Screening of crystals of space group P4/mmm that contain selenium for a given mean nearest-neighbour distance

We sought the crystal among 13 crystals of space group P4/mmm that contain selenium whose mean nearest-neighbour distance is 3.1710 Å, within 0.0200 Å. The mean nearest-neighbour distance was calculated for one candidate at a time with PBEsol in SIESTA. Each candidate is listed below with its known mean atomic mass.

| candidate | mean atomic mass (u) |
|---|---|
| CaSnSe2 | 79.18 |
| CaPd5Se | 93.02 |
| CaCuSe2 | 65.39 |
| ZnPbSeS | 95.90 |
| Sn2TeSe | 111.00 |
| InTlSeS | 107.56 |
| Ge2SeS | 64.07 |
| CdPtTeSe | 128.52 |
| Pb2TeSe | 155.24 |
| KCu4Se3 | 66.27 |
| MgSnSe2 | 75.24 |
| BaSnSeO2 | 73.40 |
| HgPbSeS | 129.71 |

In earlier results for crystals of space group P4/mmm that contain selenium, crystals whose mean atomic mass is higher mostly have a larger mean nearest-neighbour distance. We rely on this trend when selecting candidates.

For the first candidate, KCu4Se3, the mean nearest-neighbour distance came out as 2.5598 Å. Since the value was below the target, we chose a crystal with a higher mean atomic mass. The choice was Pb2TeSe, at 155.24 u, which gave 3.1593 Å. It is therefore the crystal that was looked for. The search required two runs.